Searching crystals of three elements for a target mean nearest-neighbour distance

Among 9 crystals of three elements, one with a mean nearest-neighbour distance of 2.38 Å, within 0.02 Å, is sought. Candidates are calculated one at a time with LDA in CP2K 2026.2. Already available for each candidate is its mean atomic mass, as follows.

\begin{tabular}{lrr}
\hline
candidate & structure & mean atomic mass (u) \\
\hline
Si6GeSn5 & Cm & 69.6 \\
Ga2InAs3 & I-4m2 & 79.8 \\
Sc2AsP & P4/mmm & 49.0 \\
Si3Ge2Sn & P3m1 & 58.0 \\
Al3CoCu & P3m1 & 40.7 \\
CoAg2Sn & P4/nmm & 98.3 \\
Si4GeC & Imm2 & 32.8 \\
Ti5C2N3 & R-3m & 30.5 \\
FeBN2 & P-3m1 & 23.7 \\
\hline
\end{tabular}

Within crystals of three elements, mean atomic mass and mean nearest-neighbour distance mostly rise together in earlier results, with a higher mean atomic mass giving a larger mean nearest-neighbour distance. This guides which candidate comes next.

The first candidate is Si4GeC, and its mean nearest-neighbour distance comes out as 2.16 Å. The value falls short, so the next candidate has a higher mean atomic mass: Sc2AsP (49.0 u), giving 2.64 Å. By a straight line through the last two results, the target lies at a mean atomic mass of roughly 40.2 u. Next is Al3CoCu (40.7 u), with a result of 2.39 Å. Its result matches the target of 2.38 Å within the tolerance, and the search stops after three runs.